The task is to find, among 9 crystals that contain lanthanum, a crystal whose Young's modulus is 61 GPa to within 1 GPa. Candidates are computed one by one with rev-vdW-DF2 in CP2K. Earlier calculations give the following values of mean nearest-neighbour distance for the candidates.

| candidate | structure | mean nearest-neighbour distance (Å) |
|---|---|---|
| LaSnPb2 | P4/mmm | 3.50 |
| LaZn | CsCl type | 3.26 |
| LaIn3 | Cu3Au type | 3.38 |
| LaPb3 | Cu3Au type | 3.54 |
| LaSn3 | Cu3Au type | 3.45 |
| LaSn2Pb | P4/mmm | 3.48 |
| La4Se3S | Pm-3m | 3.02 |
| LaPd3 | Cu3Au type | 2.99 |
| LaH2 | fluorite | 2.44 |

The choice is guided by what earlier results show for crystals that contain lanthanum, namely that a larger mean nearest-neighbour distance mostly comes with a lower Young's modulus. The search begins with LaZn, which gives 66 GPa. The value exceeds the target, so we turn to a crystal with a larger mean nearest-neighbour distance. For LaIn3, at 3.38 Å, the result is 73 GPa. Here the rule of thumb fails, since LaIn3 moves the result away from the target. We bear in mind that the mean nearest-neighbour distance is not all that counts and continue. To bring the value down, we pick LaPb3, whose mean nearest-neighbour distance of 3.54 Å is larger. This yields 49 GPa. A straight line through the last two results puts the target at a mean nearest-neighbour distance of about 3.46 Å. Of the candidates left, LaSn3 comes nearest (3.45 Å), and it gives 61 GPa. This is the crystal we were looking for, and the search ends here.